The strain along [001] under uniaxial stress needed for a set band gap of NaTaO3 (cubic perovskite)

Search over strain along [001] under uniaxial stress for NaTaO3 (cubic perovskite), target band gap 3.605 eV within 0.001 eV, using HSE06 in VASP 6.6.1. Relaxation of the structures was done earlier, with PBE. Settings other than -3, -1.5, 0, +1.5 and +3 % cannot be run.

The first setting, +3 %, gives 3.511 eV.

With the first run at an end of the range and its value too low, only one direction is left. Running 0 % gives 3.601 eV.

Moving further the same way, to -3 %: 3.608 eV.

A straight line through the last two results points to about -1.7 %. -1.5 % is the nearest setting and gives 3.605 eV.

This lies within tolerance. No further runs are needed.

The runs described above are listed below in the order they were made.

```
strain (%)  band gap (eV)
3                   3.511
0                   3.601
-3                  3.608
-1.5                3.605
```